Screening crystals with the rock-salt structure by maximum zone-centre phonon frequency without LO shift

We searched 9 crystals with the rock-salt structure for a maximum zone-centre phonon frequency without LO shift of 179.83 cm⁻¹ within 5.00 cm⁻¹, running r2SCAN in GPAW 26.7.0 on one candidate at a time.

Each candidate's volume per atom, taken from earlier calculations, is given in the table.

```
candidate	volume per atom (Å³)
CdTe	27.95
LaAs	29.81
LaS	25.53
NaCl	21.95
KCl	31.02
ScAs	20.54
YBi	31.58
MoC	10.35
CaSe	26.23
```

Among crystals with the rock-salt structure, earlier results had shown that the maximum zone-centre phonon frequency without LO shift was mostly lower where the volume per atom was larger. We used this to pick candidates.

The first candidate was CdTe, with a maximum zone-centre phonon frequency without LO shift of 71.06 cm⁻¹. The value fell short of the target, so we moved to a smaller volume per atom and took ScAs (20.54 Å³), which gave 231.89 cm⁻¹. A linear estimate from the last two results gave a volume per atom of about 22.94 Å³. The closest remaining candidate was NaCl (21.95 Å³), which gave 181.57 cm⁻¹. This was the crystal the search had been looking for, found after three runs.